**Biaxial strain in the (10-10) plane as a control parameter for the maximum atomic spin moment of BiFeO3 (R3c)**

The aim was to identify the biaxial strain in the (10-10) plane at which BiFeO3 (R3c) has a maximum atomic spin moment of 3.385 μB, within 0.008 μB. To this end, r2SCAN calculations were carried out with the unnamed plane-wave code. Prior to these calculations, all structures were relaxed at the LDA level. Only the settings -1, 0, +1 and +2 % could be sampled in the calculations.

At 0 %, a value of 3.407 μB was obtained. The value was too high. To establish the direction of the change, a further run was carried out at −1 %, which gave 3.369 μB. The target of 3.385 μB falls between the results obtained with −1 % and 0 %, which are neighbouring settings, yet neither result lies within the tolerance. The nearer value, 3.369 μB, corresponds to −1 %. An estimate of approximately −0.6 % is obtained by linear interpolation.